For Mg4ZnO5 (I4/mmm), the minimum direct gap should reach 3.589 eV, within 0.010 eV. The task is to find the biaxial strain in the (001) plane at which this happens. Each run is a PBEsol calculation in SIESTA. Before these calculations, all structures were relaxed with r2SCAN. Results can be computed for -1.2, 0, +1.2 and +2.4 %, but not for any other setting.

The first run, at 0 %, gives 3.686 eV. This value is too high. One run does not show which way to go. So a second run is made at +1.2 %. It gives 3.594 eV. The result matches 3.589 eV within the tolerance. So the search stops after two runs.